### Screening crystals that contain ruthenium for a set density

We search 10 crystals that contain ruthenium for a density of 15.2 g/cm³, allowing 0.2 g/cm³ either way. One candidate at a time, the density is calculated with PBEsol in VASP.

The mean atomic mass of the candidates is already available and is listed here.

<table>
<tr><th>candidate</th><th>structure</th><th>mean atomic mass (u)</th></tr>
<tr><td>Al6Cu2Ru</td><td>Cmmm</td><td>43.34</td></tr>
<tr><td>Cr2PdRu</td><td>P4/mmm</td><td>77.87</td></tr>
<tr><td>NiRuSi2</td><td>P4/mmm</td><td>53.98</td></tr>
<tr><td>Ru3Mo3P2</td><td>Pm</td><td>81.63</td></tr>
<tr><td>Ca2TaRuO6</td><td>P4/mmm</td><td>45.82</td></tr>
<tr><td>NbRuCN</td><td>P3m1</td><td>55.00</td></tr>
<tr><td>IrRu3</td><td>P3m1</td><td>123.86</td></tr>
<tr><td>Co2CuRu</td><td>Imm2</td><td>70.62</td></tr>
<tr><td>AlNiRu2</td><td>F-43m</td><td>71.95</td></tr>
<tr><td>TiRuSi4</td><td>R-3m</td><td>43.55</td></tr>
</table>

Earlier results for crystals that contain ruthenium show that those with a higher mean atomic mass mostly have a higher density as well. We use this to guide the choice among the candidates. The first candidate is NbRuCN, and its density comes out at 8.8 g/cm³. We are too low, which points to a crystal with a higher mean atomic mass. With 123.86 u, IrRu3 fits, and it gives 15.2 g/cm³. This is the crystal we were looking for.